At which thickness of a film with (11-20) faces does the density of states near the Fermi level of NbN (WC type) reach 0.551 states/eV per atom, within 0.002 states/eV per atom? We answer this with PBEsol calculations in VASP. The choice of settings is limited to 4.4, 5.9, 7.3 and 8.8 Å.

Starting at 5.9 Å gives 0.598 states/eV per atom. Since the value is too high and the direction is unknown, we try 7.3 Å. This gives 0.551 states/eV per atom. The deviation from the target of 0.551 states/eV per atom is within the tolerance, so no further runs are needed.